# Finding the pressure that gives YInN2 (R-3m) a chosen lattice parameter c

We look for the pressure at which YInN2 (R-3m) has a lattice parameter c of 16.17 Å, within 0.01 Å, using PBE in CP2K 2026.2. The set of possible settings is limited to 0, 1.5, 3 and 4.5 GPa.

Our first run is at 0 GPa. It yields 16.22 Å. The value so far is too high. Since pressure usually shortens the lattice parameters, the next run uses 1.5 GPa, which gives 16.17 Å. This meets the target of 16.17 Å within the tolerance, so no further runs are needed. In total the search took two runs.